At which strain along [0001] under uniaxial stress does the maximum zone-centre phonon frequency without LO shift of Al2O3 (R3m) reach 890.9 cm⁻¹, within 2.0 cm⁻¹? Calculations with PET-MAD-S 1.6+D3(BJ) in UPET answer this. Runs are available only at -2.4, -1.2, 0, +1.2 and +2.4 %.

A first calculation at 0 % yields 875.5 cm⁻¹. This is too low, and one run does not show which way to go. A second run at +1.2 % gives 883.3 cm⁻¹.

By a straight line through the two latest values, the target lies at about +2.4 %. At +2.4 %, the nearest setting, the result is 890.4 cm⁻¹. This lies within the tolerance of the target, so the search ends.